Sought is the strain along [1-100] under uniaxial stress at which SiC (P3m1) has a volume per atom of 10.69 Å³, within 0.02 Å³. Calculations with PBEsol in VASP are used. Calculations can be carried out only at -2, -1, 0, +1 and +2 %.

At 0 %, a value of 10.75 Å³ is obtained. It is known that stretching a crystal usually gives it more volume. With the current value too high, -2 % was therefore chosen next, and 10.60 Å³ was obtained. The linear estimate based on the last two runs is -0.8 %. Taking the nearest available setting, -1 %, yields 10.68 Å³. This is within the tolerance, and the search ends.